**Dependence of the minimum direct gap of GaAl3N4 (P3m1) on pressure**

A target minimum direct gap of 3.273 eV for GaAl3N4 (P3m1), within 0.008 eV, is approached by varying the pressure, with each run computed using LDA in CP2K 2026.2. Prior to these calculations, all structures were relaxed with PBE. Runs could be performed at 0, 1.5, 3 and 4.5 GPa only.

At 4.5 GPa, a value of 3.322 eV is obtained.

The value from the first run at an extreme setting was found to be too high, which left settings on one side only. 1.5 GPa was taken next and gave 3.213 eV.

Linear estimation based on the last two runs gives a setting of about 3.2 GPa. The run at 3 GPa, the closest available, results in 3.268 eV.

The result falls within the tolerance, and the search was terminated at this point.